Which of 11 crystals of space group P3m1 that contain germanium reaches a mean nearest-neighbour distance of 2.3659 Å, within 0.0200 Å? We answer by computing candidates in turn with CHGNet 0.3.0 in the chgnet package. The following table gives the known mean atomic mass for all candidates.

| candidate | mean atomic mass (u) |
|---|---|
| GeSn4C3 | 72.9 |
| Si6Ge9Sn | 58.8 |
| Mg2Co3GeO6 | 32.8 |
| Si2Ge | 42.9 |
| Si15Ge | 30.9 |
| Si5Ge3 | 44.8 |
| Si3Ge | 39.2 |
| Si5GeC6 | 23.8 |
| Si2Ge9Sn | 69.0 |
| Si7GeC8 | 22.8 |
| MgGeO2 | 32.2 |

Among crystals of space group P3m1 that contain germanium, those with a higher mean atomic mass mostly have a larger mean nearest-neighbour distance, according to earlier results. The search uses this trend. The first candidate is Si6Ge9Sn. Its mean nearest-neighbour distance comes out as 2.4449 Å. Since the value is above the target, we try Si5Ge3, with a lower mean atomic mass of 44.8 u. This gives 2.4043 Å. We draw a straight line through the last two results. It places the target near a mean atomic mass of 31.6 u. The nearest remaining candidate, MgGeO2 at 32.2 u, gives 2.0282 Å. A straight line through the last two results puts the target at a mean atomic mass of about 43.5 u. Among the remaining candidates, Si2Ge comes nearest, at 42.9 u. It gives 2.3927 Å. By a linear estimate, the target corresponds to a mean atomic mass of about 42.1 u. Si3Ge, at 39.2 u, is the nearest remaining choice. It yields 2.3843 Å. With this result inside the tolerance, the search identifies this crystal and stops.